For MoTeS (single layer), we search for the biaxial strain in its plane that brings the minimum direct gap to 1.585 eV, within 0.020 eV. Each run uses PBEsol in VASP. The available runs use -1.5, 0, +1.5 and +3 %, and nothing lies in between.

A first run at 0 % returns 1.541 eV. The value is too low, but one run cannot tell us the direction. So we try −1.5 % and obtain 1.588 eV. The result falls within the tolerance, which completes the search. Exactly 1.585 eV would correspond to about −1.40 %, interpolating between the runs.